The question is simple: for which pressure does the lattice parameter c of Al2FeRu (P4/mmm) come to 5.6069 Å, within a margin of 0.0020 Å? Calculations with SevenNet-0 in SevenNet supply the answer. Only certain settings are open to the calculations here, namely 0, 2, 4 and 6 GPa.

We begin at 0 GPa, which yields 5.6543 Å. Because pressure usually shortens the lattice parameters, a value that is too high points towards 2 GPa. Running that setting yields 5.6332 Å. A linear estimate from the last two runs points to roughly 4.5 GPa, so the next run is at 4 GPa, the nearest available, giving 5.6181 Å. A straight line through the last two runs reaches the target at about 5.5 GPa. The nearest available setting is 6 GPa, which gives 5.6073 Å. This falls within the tolerance of the target, and the search ends after four runs.

The full sequence of calculations, as described above, is set out in the table below.

| pressure (GPa) | c (Å) |
|---|---|
| 0 | 5.6543 |
| 2 | 5.6332 |
| 4 | 5.6181 |
| 6 | 5.6073 |